Target volume per atom among crystals of space group Cm that contain selenium

It is to be determined which of 15 crystals of space group Cm that contain selenium reaches a volume per atom of 30.09 Å³, with a tolerance of 0.30 Å³. The calculations are run one candidate at a time in the unnamed code, with r2SCAN. Known values of mean atomic mass for all candidates are given in the following table.

```
candidate      mean atomic mass (u)
Sn4TeSe2S5                    76.72
Ge2Bi2Te4Se                  128.07
K2Na2H4SeS3                   25.28
ZnCd3HgSe5                    99.81
ZnGaCuSe3                     72.59
Ti4TeSe2S5                    53.11
ZnGaAgSe3                     79.98
Tl3AsSeS2                    118.74
Zn3HgSe4                      89.08
HfSnSe4                      102.18
ZnGaAuSe3                     94.83
Na3Y3Se5S                     63.55
InAgHg2Se4                   117.47
CdCu2SnSeS3                   66.67
Zn4Cd2TeSe2S3                 72.34
```

Earlier results for crystals of space group Cm that contain selenium show that those with a higher mean atomic mass mostly have a larger volume per atom. This was used to guide the choice of candidates.

First, Sn4TeSe2S5 is tried, giving 25.97 Å³. The value lies below the target, and a candidate with a higher mean atomic mass is taken: HfSnSe4 (102.18 u), which gives 29.93 Å³. This crystal is therefore the one that was sought, and the search ends after two runs.